The question here is at which pressure the lattice parameter a of Ta2NbN3 (P-62m) reaches 5.2073 Å, within 0.0020 Å. Calculations with PET-MAD-S 1.6 in UPET 0.3.1 answer it. Keep in mind that we can only run the calculations at 0, 2, 4 and 8 GPa, so the answer has to be one of those settings.

The first run, at 0 GPa, gives 5.2190 Å. The current result is too high, and pressure usually shortens the lattice parameters. Putting those two together, the next setting to try was 2 GPa. It gave 5.2061 Å. Since this is within the tolerance, the search is finished, with two runs in total.